### Search over thickness of a film with (11-20) faces for a target electron affinity in ZnSiN2 (P3m1)

The aim is to determine the thickness of a film with (11-20) faces for which ZnSiN2 (P3m1) attains an electron affinity of 4.087 eV, within a tolerance of 0.002 eV. The calculations are carried out in the unnamed code with PBE. Calculations are available only at the following settings: 4.6, 7.7, 10.7 and 13.8 Å.

The search begins at 13.8 Å, where the result is 4.082 eV. At the extreme setting used first, the value was too low. This leaves only the settings on one side to be tried. The run at 7.7 Å gives 4.131 eV.

With the target enclosed by the runs at 7.7 Å and 13.8 Å, the following calculation is made at the intermediate setting 10.7 Å, giving 4.086 eV. The deviation from the target is within the tolerance, and the search stops here.